Screening of crystals of space group P3m1 for a chosen longitudinal speed of sound

To find which of 13 crystals of space group P3m1 has a longitudinal speed of sound of 7.07 km/s within 0.10 km/s, I calculated the candidates one by one using GPAW at the r2SCAN level.

Earlier calculations give the mean nearest-neighbour distance for every candidate, as shown below.

| candidate | mean nearest-neighbour distance (Å) |
|---|---|
| Al3Ga3As5P | 2.4363 |
| ZnCdTe2 | 2.6945 |
| MgCdHgTe3 | 2.8188 |
| MgSnPbS3 | 2.7926 |
| AlGaInSb3 | 2.6832 |
| Hg3TeSeS | 2.6582 |
| AlGa5As6 | 2.4575 |
| AlGaInAs3 | 2.4816 |
| Cd4TeSeS2 | 2.6048 |
| MgCdHgSe3 | 2.6203 |
| Si5Sn | 2.3897 |
| Zn3HgTe4 | 2.6654 |
| ZnCdHgTe3 | 2.7392 |

In earlier results for crystals of space group P3m1, those with a larger mean nearest-neighbour distance mostly had a lower longitudinal speed of sound. I relied on this when choosing the next candidate.

1. I began with ZnCdTe2, which gave 3.46 km/s.
2. With the result too low, a smaller mean nearest-neighbour distance was called for, and Al3Ga3As5P (2.4363 Å) came next, giving 5.73 km/s.
3. To bring the value up, I chose Si5Sn, whose mean nearest-neighbour distance is smaller at 2.3897 Å. Its result was 7.03 km/s.

Its value matches the target of 7.07 km/s within the tolerance, so this is the crystal I was looking for.